Target: a density of states near the Fermi level of 0.5 states/eV per atom (tolerance 0.1 states/eV per atom) among 8 crystals that contain lanthanum. I run BEEF-vdW in VASP 6.6.1 on one candidate after another.

The mean atomic mass of each candidate, known before the search:

```
candidate,mean atomic mass (u)
LaSi2 (I4_1/amd),65.03
La2AlSi (Amm2),83.22
La2ZnSi (Amm2),92.82
La2SiGe (Amm2),94.63
La2InSi (Amm2),105.18
LaGa2 (I4_1/amd),92.79
La2NiO4 (I4/mmm),57.22
LaMnGe (P4/nmm),88.83
```

I go by a trend from earlier results for crystals that contain lanthanum: the ones with a higher mean atomic mass mostly also have a higher density of states near the Fermi level.

The first crystal I calculate is LaMnGe, with a density of states near the Fermi level of 0.9 states/eV per atom. Too high. I switch to a lower mean atomic mass, choosing LaSi2 at 65.03 u: 0.5 states/eV per atom. This crystal meets the target of 0.5 states/eV per atom, and the search is over.